Setting the phonon-limited hole mobility at 300 K in the strained plane of AlInP2 (P-4m2) by variation of biaxial strain in the (100) plane

For AlInP2 (P-4m2), the biaxial strain in the (100) plane is sought at which the phonon-limited hole mobility at 300 K in the strained plane equals 101.95 cm²/(V s) to within 3.00 cm²/(V s). The phonon-limited hole mobility at 300 K in the strained plane is calculated with PBEsol using Quantum ESPRESSO. For the mobility, the bands were fitted to HSE06 in VASP, and the electron–phonon couplings come from a GGA in Quantum ESPRESSO. The accessible settings are limited to 0, +0.8, +1.6 and +2.4 %, and the answer is therefore confined to these values.

At 0 %, the result was 182.17 cm²/(V s). Because the first run was made at the extreme setting and its result was too high, the search can proceed in one direction only. The run at +0.8 % followed and gave 112.87 cm²/(V s).

Since the last step did not go far enough, +2.4 % was tried next. The result was 95.79 cm²/(V s). According to a linear estimate based on the last two runs, the target lies at about +1.82 %. The nearest possible setting is +1.6 %, and it gave 103.87 cm²/(V s). This result falls within the accepted tolerance around the target of 101.95 cm²/(V s). No further setting was tested.